Target for this series: a lattice parameter c of 13.19 Å for CoAg (R-3m), within 0.01 Å, by adjusting the pressure. Calculations are done with EAM in LAMMPS. The accessible settings are limited to 0, 2, 4, 6 and 8 GPa, and the answer is therefore confined to these values.

The series began at 0 GPa, with a result of 13.29 Å.

It is known that pressure usually shortens the lattice parameters. As the present value is too high, the search moved to 4 GPa, which gave 13.19 Å.

The target is thus met within the tolerance, and the search concludes.